## Finding the strain along [0001] under uniaxial stress that gives BaTiO3 (R3m) a chosen uniaxial stress

This example asks at which strain along [0001] under uniaxial stress the uniaxial stress of BaTiO3 (R3m) equals 3.2 GPa, to within 0.4 GPa. We answer it by calculations in VASP with PBE. Calculations are available only at the following settings: -2, -1, +1 and +2 %.

We start at +1 % and obtain 1.8 GPa.

The value so far is too low. Since more stretching needs more tensile stress, the next setting should lie on the side this indicates, so we try +2 %. It gives 3.5 GPa. This meets the target. At +2 % the value is 3.5 GPa, and the search took two runs.